Sought is the one among 14 zinc-doped crystals whose maximum gap near the Fermi level equals 1.86 eV within 0.09 eV. Each candidate is calculated in turn with r2SCAN+rVV10 using the unnamed code. Listed below is the change in volume per atom for each candidate, as found in earlier calculations.

<table>
<tr><th>candidate</th><th>crystal structure</th><th>defect</th><th>change in volume (%)</th></tr>
<tr><td>GeO2</td><td>P3_121</td><td>Zn-doped, cell of 27 atoms</td><td>0.524</td></tr>
<tr><td>Ga3InN4</td><td>P6_3mc</td><td>Zn-doped, cell of 32 atoms</td><td>0.261</td></tr>
<tr><td>In2Si2O7</td><td>Fd-3m</td><td>Zn-doped, cell of 44 atoms</td><td>-0.758</td></tr>
<tr><td>AlGa3O6</td><td>R3</td><td>Zn-doped, cell of 40 atoms</td><td>0.435</td></tr>
<tr><td>CuBSe2</td><td>I-42d</td><td>Zn-doped, cell of 40 atoms</td><td>0.691</td></tr>
<tr><td>Al3InAs3P</td><td>Pm</td><td>Zn-doped, cell of 32 atoms</td><td>-0.307</td></tr>
<tr><td>CdAg2SiS4</td><td>Pmn2_1</td><td>Zn-doped, cell of 32 atoms</td><td>-1.794</td></tr>
<tr><td>SrYCuSe3</td><td>Cmcm</td><td>Zn-doped, cell of 36 atoms</td><td>0.478</td></tr>
<tr><td>BaBBiS4</td><td>P-1</td><td>Zn-doped, cell of 42 atoms</td><td>0.419</td></tr>
<tr><td>AgInTe2</td><td>I-42d</td><td>Zn-doped, cell of 32 atoms</td><td>-1.850</td></tr>
<tr><td>Al8SbAs7</td><td>C2</td><td>Zn-doped, cell of 32 atoms</td><td>-0.223</td></tr>
<tr><td>GaCd2AgTe4</td><td>I-42m</td><td>Zn-doped, cell of 32 atoms</td><td>-0.454</td></tr>
<tr><td>SnS2</td><td>P6_3mc</td><td>Zn-doped, cell of 24 atoms</td><td>-3.285</td></tr>
<tr><td>LiTaO3</td><td>R3c</td><td>Zn-doped, cell of 40 atoms</td><td>0.536</td></tr>
</table>

Guiding the choice is a trend seen in earlier results for zinc-doped crystals: a larger change in volume per atom mostly goes with a larger maximum gap near the Fermi level. A first calculation, for Zn-doped GaCd2AgTe4, yields a maximum gap near the Fermi level of 1.02 eV. This is too low, so a crystal with a larger change in volume per atom comes next: Zn-doped LiTaO3, whose change in volume per atom is 0.536 %. It gives 2.71 eV. Linear estimate from the last two results: a change in volume per atom of about 0.038 %. Nearest among those left is Zn-doped Ga3InN4 with 0.261 %. Its result is 1.36 eV. According to a straight line through the last two results, the target corresponds to a change in volume per atom near 0.363 %. Zn-doped BaBBiS4, whose change in volume per atom of 0.419 % is closest among those left, yields 1.91 eV. This is the crystal that was looked for, and the search ends here.